### Finding a crystal with the wanted band gap among crystals of three elements

Using r2SCAN+rVV10 in VASP 6.6.1, I went through 8 crystals of three elements one at a time to find one with a band gap of 2.33 eV, allowing 0.08 eV. I used structures that had been relaxed beforehand with HSE06+D3.

The mean atomic mass of each candidate was already known and is listed below.

```
candidate   structure  mean atomic mass (u)
SbAs3Se6       Pmc2_1                    82
Al2Si4O11         P-1                    20
Sb3As5Se12         Pm                    84
InSbS              Pm                    90
Mo2SeS3            Pm                    61
ScSiTe3         P-31m                    91
Bi2S2O         P4/nmm                   100
CuC2N3           Cmcm                    22
```

For crystals of three elements, a higher mean atomic mass had mostly gone with a smaller band gap in earlier results. I chose candidates with that in mind. First I calculated ScSiTe3. Its band gap was 0.81 eV. Too low, so I moved to a lower mean atomic mass and tried Mo2SeS3, whose mean atomic mass is 61 u. The result was 1.03 eV. Since the value was too low, I went for CuC2N3, with a lower mean atomic mass of 22 u. It came out at 2.72 eV. After three runs, I stopped the search with nothing found. The target was 2.33 eV. The results and the search rule put the wanted mean atomic mass between 22 u and 61 u, and no candidate left untried had a mean atomic mass there. The nearest we got was CuC2N3, with 2.72 eV.